Search among aluminium-doped crystals that contain oxygen for a wanted change in volume per atom

The question was which of 14 aluminium-doped crystals that contain oxygen would give a change in volume per atom of 4.77 %, with a tolerance of 0.10 %. Candidates were calculated one after the other with r2SCAN in the unnamed code. The distance to the site's neighbours of each candidate was already known from earlier calculations and is listed below.

\begin{tabular}{lrrr}
\hline
candidate & crystal structure & defect & mean distance to neighbours (Å) \\
\hline
Th2SiGeO8 & I-4m2 & Al-doped, cell of 48 atoms & 1.7637 \\
NbGaO4 & C2/m & Al-doped, cell of 36 atoms & 1.9213 \\
ZnGa2O4 & spinel & Al-doped, cell of 28 atoms & 1.8291 \\
ZnCdO2 & P-4m2 & Al-doped, cell of 32 atoms & 1.7919 \\
LiTaO3 & R3c & Al-doped, cell of 40 atoms & 1.9422 \\
SiGeO4 & Cmmm & Al-doped, cell of 48 atoms & 1.8768 \\
GaBiTeO6 & P312 & Al-doped, cell of 54 atoms & 1.9159 \\
Ta2NiO6 & P4\_2/mnm & Al-doped, cell of 36 atoms & 1.9570 \\
Zn3CdO4 & Pm & Al-doped, −1.5\% biaxial strain in the (001) plane, cell of 32 atoms & 1.7891 \\
NiMoO4 & P2/c & Al-doped, cell of 24 atoms & 1.9267 \\
MnNi3O4 & P2/m & Al-doped, cell of 32 atoms & 1.9418 \\
CO2 & P3\_121 & Al-doped, cell of 54 atoms & 1.6920 \\
Sr2RuSnO6 & I4/m & Al-doped, cell of 40 atoms & 1.9597 \\
MgZn2O3 & I-4m2 & Al-doped, −2.4\% biaxial strain in the (001) plane, cell of 30 atoms & 1.7839 \\
\hline
\end{tabular}

Previous results for aluminium-doped crystals that contain oxygen pointed to a smaller change in volume per atom in those with a larger distance to the site's neighbours, and this served as the guide for the search.

1. The search began with Al-doped LiTaO3. Its change in volume per atom was calculated as 0.29 %.
2. The value fell short of the target, so the search turned to a crystal with a smaller distance to the site's neighbours, Al-doped CO2 at 1.6920 Å. The result was 4.75 %.

This was the crystal in question, found after two runs.